Target band gap of La2WO6 (R-3): determination of the biaxial strain in the (0001) plane

The biaxial strain in the (0001) plane is sought at which La2WO6 (R-3) has a band gap of 3.25 eV within 0.02 eV. Each run is a PBE calculation in Quantum ESPRESSO. Runs can be performed at -1.5, 0, +1.5 and +3 % and at no other setting.

At 0 %, the first result is 3.08 eV. Too low, with no direction known from one run. A second run at −1.5 % gives 3.25 eV. The target 3.25 eV is met within the tolerance, which ends the search after two runs.